**Selecting by volume per atom from a set of crystals of space group P4/mmm**

Among 10 crystals of space group P4/mmm, one with a volume per atom of 13.300 Å³, within 0.500 Å³, is to be found. Candidates are calculated one by one with LDA in VASP 6.6.1. The table below lists the candidates with their mean atomic mass, which is already known.

| candidate | mean atomic mass (u) |
|---|---|
| NiAuSn4 | 121.75 |
| Ag3Pd2 | 107.29 |
| Cu3Ru | 72.93 |
| CsPbBrCl2 | 98.18 |
| K2TaBiS6 | 66.05 |
| NbAl5Co4 | 46.35 |
| TaAlPb2O6 | 71.83 |
| MnZn2Ni | 61.10 |
| Ru2WMo | 120.48 |
| TaSnPb2O6 | 81.01 |

Among crystals of space group P4/mmm, a higher mean atomic mass mostly goes with a larger volume per atom, according to earlier results. This helps us choose the next candidate.

Starting with Ru2WMo, we find a volume per atom of 14.203 Å³. The result is above the target. The next candidate should have a lower mean atomic mass, so we take Ag3Pd2 (107.29 u) and obtain 15.335 Å³. Here the guide fails, since Ag3Pd2 moved away from the target. The mean atomic mass is only part of the story, so we keep searching. We are above the target, so we move to TaSnPb2O6, with a lower mean atomic mass of 81.01 u. Its result is 13.270 Å³. The result fits the target of 13.300 Å³, so this is the crystal we wanted. In all, the search took three runs.